Which of 11 films with (110) faces that contain antimony has a surface energy of 0.93 J/m², to within 0.04 J/m², is determined by calculating one candidate after another with MACE-MPA-0 in MACE. The candidates are listed below together with their mean nearest-neighbour distance, taken from earlier calculations.

| candidate | crystal structure | film | mean nearest-neighbour distance (Å) |
|---|---|---|---|
| NbRuSb(110) | half-Heusler | 10.9 Å | 2.635 |
| MgAgSb(110) | half-Heusler | 11.4 Å | 2.803 |
| Ni3Sn2Sb2(110) | C2/m | 7.7 Å | 2.562 |
| BaSrPt2Sb6(110) | Amm2 | 5.3 Å | 2.802 |
| GaSb(110) | zinc blende | 17.3 Å | 2.667 |
| TiFeSb(110) | half-Heusler | 4.2 Å | 2.262 |
| Li2PtSb(110) | F-43m | 9.0 Å | 2.641 |
| MnCoSb(110) | half-Heusler | 10.3 Å | 2.494 |
| Ga2Ni3Sb2(110) | C2/m | 7.3 Å | 2.402 |
| MnCoSb4(110) | P2/m | 11.4 Å | 2.531 |
| Ga2SbP(110) | Pmn2_1 | 10.7 Å | 2.431 |

Candidates were chosen with reference to earlier results for films with (110) faces that contain antimony, which show that a larger mean nearest-neighbour distance mostly goes with a lower surface energy.

Starting with MnCoSb4(110), a value of 0.69 J/m² is obtained.

A crystal with a smaller mean nearest-neighbour distance is required because the result lies below the target. Ga2SbP(110), with a mean nearest-neighbour distance of 2.431 Å, is calculated next and gives 0.39 J/m².

The result for Ga2SbP(110) moved away from the target, contrary to the rule of thumb, so the mean nearest-neighbour distance alone does not determine the outcome. The search is continued. As the value falls short of the target, a candidate with a smaller mean nearest-neighbour distance is chosen, namely TiFeSb(110) (2.262 Å), which yields 1.44 J/m².

Assuming a linear relation between the last two points, the target corresponds to a mean nearest-neighbour distance of roughly 2.344 Å. Among the candidates left, Ga2Ni3Sb2(110) is closest at 2.402 Å, and it yields 0.91 J/m².

As this value lies within the tolerance of the target, the search among the crystals was concluded with this candidate.